### Which of the crystals that contain oxygen has the wanted density

Among 13 crystals that contain oxygen, the aim is one with a density of 5.9 g/cm³, within 0.1 g/cm³. Candidates are calculated one after another with MACE-MPA-0 in MACE.

The candidates and their known mean atomic masses are as follows.

```
candidate,structure,mean atomic mass (u)
Li4Hg2SiGeO8,Pm,41.1
As2O3,P-3m1,39.6
BaZnO2,P3_121,58.7
SrCdOsO4,I4mm,64.9
La2SnPbO6,I4/m,70.0
MgZnCdSnO4,Pmmm,48.1
La3TiAl2O9,P4/mmm,44.2
BeCu3O4,Cm,33.0
MgZn2HgO4,Cm,52.5
BaCa2Ti3O9,Cmmm,33.7
Li2TiMoO6,P4/mmm,25.4
Sn4TeO7,Pmm2,59.5
ZrTi3O8,C222,30.2
```

Earlier results for crystals that contain oxygen show that those with a higher mean atomic mass mostly have a higher density. I used this to choose the candidates. For La2SnPbO6, the first candidate, the result is 7.4 g/cm³. The value is too high, so a lower mean atomic mass is needed. MgZn2HgO4, at 52.5 u, gives 6.4 g/cm³. The last two results give a linear estimate of about 43.8 u for the mean atomic mass. Among the remaining candidates, La3TiAl2O9 is nearest at 44.2 u. It gives 6.4 g/cm³. Above the target. Li4Hg2SiGeO8 has a lower mean atomic mass, 41.1 u, and gives 5.6 g/cm³. After four runs, I have stopped the search with nothing found. The results and the search rule put the mean atomic mass of the wanted crystal between 41.1 u and 44.2 u, with 5.9 g/cm³ as the aim, but no candidate left untried lies in that interval. The closest was Li4Hg2SiGeO8, with 5.6 g/cm³.